The goal here is to find the pressure at which In2CuAg (Pmm2) has a mean nearest-neighbour distance of 2.81 Å, within 0.01 Å. We answer this with MACE-MPA-0, using MACE 0.3.16. Calculations are available at 0, 4, 8 and 16 GPa and at no other settings.

At 0 GPa, the first run gives a value of 2.83 Å.

We know that pressure usually brings the atoms closer together. With the current value too high, this points to 8 GPa as the next setting, which gives 2.79 Å.

A straight line through the last two runs reaches the target at about 4.0 GPa. The nearest available setting is 4 GPa, which gives 2.81 Å.

The run at 4 GPa gives 2.81 Å, which is close enough to 2.81 Å. In total, the search took three runs.